### Tuning the volume per atom of Ga3Sb2P (P3m1) by pressure

At which pressure does the volume per atom of Ga3Sb2P (P3m1) come to 26.418 Å³, within 0.100 Å³? We answer this with calculations using PBE in VASP. Calculations were possible only at 0, 1.5, 3 and 4.5 GPa.

Starting with 0 GPa, we get 26.857 Å³. The value so far is too high. Since pressure lowers the volume per atom, the next setting should lie on the side that corrects this, so we try 1.5 GPa, which gives 26.129 Å³. The settings 0 GPa and 1.5 GPa are neighbours, and the target of 26.418 Å³ lies between their results, yet neither result falls within the tolerance. The closer of the two is 1.5 GPa, with 26.129 Å³. A straight line between the two results reaches 26.418 Å³ at about 0.9 GPa.